### Searching over pressure for a target lattice parameter a in Li2Co3NiO8 (R3m)

The aim here is to find the pressure that gives Li2Co3NiO8 (R3m) a lattice parameter a of 5.6252 Å, within 0.0030 Å. I ran the calculations with PBE in VASP. The available settings are 0, 1.5, 3, 4.5 and 6 GPa. No runs are possible between or beyond these values.

At 0 GPa, the first run gave 5.6686 Å. The value so far is too high. Since pressure usually shortens the lattice parameters, I moved to 1.5 GPa, which gave 5.6540 Å. Drawing a straight line through the last two results, I expected the target near 4.5 GPa. The closest setting I could use was 4.5 GPa, which gave 5.6261 Å. Since this lies within the tolerance, no further runs were needed. The search took three runs in total.